To find at which share of P replaced by As the lattice parameter c of Ca2PI (R-3m) comes to 22.024 Å, within 0.005 Å, we ran calculations with PET-OMAD-S in UPET. Only the settings 0, 33.3, 66.7 and 100 % can be used for the calculations.

At 33.3 %, the first calculation gives 21.965 Å. This is too low, and one run alone does not show which way to go, so a second run is made at 0 %. It gives 21.929 Å. From the last two runs, a linear estimate places the target near 88 %. The run at 100 %, the nearest available setting, gives 22.023 Å. With this result inside the tolerance, the search for 22.024 Å is complete after three runs.